The aim is to find the biaxial strain in the (100) plane at which GaInSb2 (Cm) has an in-plane stress of 1.27 GPa, within 0.20 GPa. Method: PBEsol in VASP 6.6.1. The search is limited to -2.4, -1.2, +1.2 and +2.4 %, as runs at other settings are not possible.

The search starts at -2.4 %, with a result of -2.63 GPa. The value so far is too low. Since more stretching needs more tensile stress, the next setting is -1.2 %. It gives -1.26 GPa. A linear estimate from the last two runs puts the target near +1.0 %. The closest setting, +1.2 %, gives 1.13 GPa. That result is close enough to 1.27 GPa. The search stops after three runs.